Calculations with PBEsol in GPAW 26.7.0 with local orbitals, done for one candidate at a time, are used to find which of 12 films that contain tellurium has an ionisation energy of 4.86 eV, within 0.04 eV. Before these calculations, all structures had been relaxed with r2SCAN.

From earlier calculations, the band gap of every candidate is already known, as listed below.

```
candidate          crystal structure    film  band gap (eV)
YTeCl(11-20)                  P6_3mc   6.4 Å          1.473
Zn5Te4Se(010)                     Cm   4.2 Å          2.628
ZnHgTeSe(11-20)                 P3m1   8.6 Å          1.137
SnPbTe2(110)                  P4/mmm  12.7 Å          0.751
Sc2GeTe4(100)                  I-4m2   5.8 Å          0.835
GeSn2Te2Se(11-20)               P3m1   4.3 Å          0.934
HgCdTe2(11-20)                  P3m1   9.2 Å          1.183
RbInTe2(101)                  I4/mcm  11.3 Å          1.399
Ge2BiSbTe5(010)                   Cm  12.1 Å          0.653
Ge6TeSe5(010)                     Cm  17.8 Å          0.635
PbTe(010)                  NiAs type   7.7 Å          0.645
ZnCd2Te2Se(010)                 Imm2   4.4 Å          1.648
```

In earlier results for films that contain tellurium, those with a larger band gap were mostly the ones with a higher ionisation energy. This is used to pick the next candidate.

The first candidate is Ge6TeSe5(010), with an ionisation energy of 4.78 eV. Too low. Moving to a larger band gap, the next choice is SnPbTe2(110) (0.751 eV), which yields 4.28 eV. For SnPbTe2(110), the value moved the wrong way despite the band gap, which shows that the band gap does not decide everything. The search continues from here. Since the result is too low, the next candidate has a larger band gap. ZnCd2Te2Se(010), with 1.648 eV, gives 5.24 eV. Next is RbInTe2(101), with a band gap of 1.399 eV, closest among the remaining candidates to the estimate of 1.293 eV from a straight line through the last two results. It gives 4.65 eV. From a linear estimate through the last two results, the target lies near a band gap of 1.488 eV. The closest remaining candidate is YTeCl(11-20), at 1.473 eV, which gives 4.88 eV. Since the result falls within the tolerance of the target, this crystal is the answer and the search ends.